Runs with PBEsol in the unnamed plane-wave code were used to locate the thickness of a film with (110) faces at which the mean nearest-neighbour distance of CdTe (zinc blende) equals 2.774 Å to within 0.001 Å. Only 6.9, 11.5, 16.1 and 20.6 Å are available as settings for the runs.

The first run, at 20.6 Å, gives 2.786 Å.
The first result, taken at the outermost setting, exceeded the target. The search can only move one way from there, so 11.5 Å followed, giving 2.774 Å.
That is within the tolerance, so the search stops here.